At which strain along [001] under uniaxial stress does the density of HfTiO4 (I4_1md) reach 6.970 g/cm³, to within 0.004 g/cm³? We answer this with PBEsol calculations in the unnamed plane-wave code. Runs are possible only at the following settings: 0, +1.2, +2.4 and +3.6 %.

At 0 %, the first result is 7.050 g/cm³. Because stretching a crystal usually lowers its density, a value that is too high calls for +2.4 % next. This run gives 6.995 g/cm³.

A straight line through the last two runs reaches the target at about +3.5 %. The nearest available setting is +3.6 %, which gives 6.968 g/cm³. The result lies within the tolerance, and the search is done after three runs.